# Finding the biaxial strain in the (100) plane that gives SiGeO4 (P2_1) a wanted volume per atom

The question is which biaxial strain in the (100) plane gives SiGeO4 (P2_1) a volume per atom of 15.484 Å³, to within 0.050 Å³, and it is answered by PET-OMat-S calculations in UPET. Here the available settings are -3.6, -2.4, -1.2 and 0 %, and results exist for no others.

Starting at -1.2 %, the result is 15.098 Å³.

As the value we have is too low, we use the fact that stretching a crystal usually gives it more volume to decide where to go next. This points to 0 %, for which the calculation gives 15.464 Å³. This is within the tolerance, so the search ends here after two runs.